**Adjusting the band gap of BAs (zinc blende) by biaxial strain in the (001) plane**

The biaxial strain in the (001) plane is varied until the band gap of BAs (zinc blende) equals 1.170 eV to within 0.030 eV. Each run is a calculation with GFN1-xTB in tblite. Calculations are available only at the following settings: 0, +1, +2 and +3 %.

At 0 %, the starting point, the calculation returns 1.251 eV.

At the extreme setting used first, the computed value is too high. The remaining settings lie on a single side, and +1 % is taken next. It gives 1.107 eV.

The target of 1.170 eV lies between the results for 0 % and +1 %, which are neighbouring settings, but neither result is within the tolerance. The closer of the two is +1 %, with 1.107 eV. Linear interpolation between the two results places the target at about +0.6 %.